Finding a crystal with a target electron affinity among films that contain gallium

This search asks which of 10 films that contain gallium reaches an electron affinity of 4.3 eV, with a tolerance of 0.1 eV. The calculations use PBEsol in VASP and treat the candidates one by one. For each candidate we also know the band gap from previous calculations. These values are collected in the following table.

| candidate | crystal structure | film | band gap (eV) |
|---|---|---|---|
| AlGaIn2P4(010) | Cm | 8.0 Å | 1.664 |
| AlGa3As2P2(010) | Cm | 3.9 Å | 1.714 |
| ScZnGaO4(11-20) | R3m | 8.2 Å | 2.515 |
| GaCuSO(11-20) | P3m1 | 3.5 Å | 1.516 |
| AlGaAsN(11-20) | R3m | 5.4 Å | 0.293 |
| GaAlN2(100) | Pca2_1 | 5.4 Å | 2.229 |
| Ga3In2Sb5(100) | Imm2 | 4.4 Å | 0.974 |
| Sc2Al4Ga3N9(010) | – | 14 Å, Sc at the surface | 1.474 |
| AlGaSe3(010) | Cm | 3.8 Å | 0.924 |
| AlGaIn2As3P(010) | Cm | 10.3 Å | 0.821 |

Earlier work on films that contain gallium shows a trend that helps here, since a larger band gap tends to come with a smaller electron affinity. Following this trend, we can pick the next candidate more sensibly.

To get started, we calculate GaCuSO(11-20) and obtain 4.0 eV. Since the result is too low, the next candidate should have a smaller band gap. Sc2Al4Ga3N9(010), at 1.474 eV, gives 1.9 eV. The rule of thumb did not work for Sc2Al4Ga3N9(010), whose result lies further from the target. The band gap is evidently not the whole story, and we keep searching. Since the result is too low, the next candidate should have a smaller band gap. AlGaAsN(11-20), at 0.293 eV, gives 4.7 eV. This is too high, so we next try a crystal with a larger band gap: AlGaIn2As3P(010), whose band gap is 0.821 eV. It gives 4.3 eV. That is close enough to 4.3 eV, which makes this crystal the one we wanted. We needed four runs to find it.